Which of 14 films that contain silver has an ionisation energy of 5.91 eV within 0.04 eV? Candidates are calculated one at a time with r2SCAN in the unnamed plane-wave code.

Known band gaps of the candidates, from earlier calculations, are as follows.

```
candidate	crystal structure	film	band gap (eV)
InAgSe2(100)	P4/nmm	7.8 Å	0.19
Ag2HgSiTe4(100)	I-42m	12.6 Å	1.06
In2CuAgTe2Se2(100)	C2	12.2 Å	0.89
Ag2SiTe3(010)	Cmc2_1	3.8 Å	1.46
AgCl(110)	rock salt	21.2 Å	1.48
Na2In3AgS6(010)	C2/m	5.7 Å	1.04
Ag2CO3(001)	P2_1/m	4.9 Å	1.81
CuAgCl2(001)	–	11 Å, Cu at the surface	0.86
AgGaS2(110)	–	8 Å, S at the surface	2.07
Cs2YAgF6(110)	Fm-3m	13.3 Å	3.15
InAgO2(11-20)	R-3m	9.8 Å	0.83
Mg2AlAgS4(100)	I-42m	11.3 Å	2.00
GaInAg2Se4(100)	I-4	12.0 Å	0.76
Ag2S3(010)	Fdd2	12.3 Å	1.67
```

For films that contain silver, earlier results show that those with a larger band gap mostly have a higher ionisation energy. The next candidate is chosen on this basis.

1. First run: Mg2AlAgS4(100), giving 6.49 eV.
2. The result is above the target, so the next candidate has a smaller band gap: Ag2HgSiTe4(100), at 1.06 eV. It gives 5.61 eV.
3. By a linear estimate from the last two results, the target lies at a band gap near 1.38 eV. Ag2SiTe3(010), at 1.46 eV, is the closest remaining candidate and gives 5.29 eV.
4. The value for Ag2SiTe3(010) is further from the target than before, which the rule of thumb does not predict. Other factors besides the band gap apply, and the search proceeds. Since the value falls short of the target, Ag2CO3(001) is chosen next for its larger band gap of 1.81 eV. Result: 5.91 eV.

This is the crystal sought, and the search ends.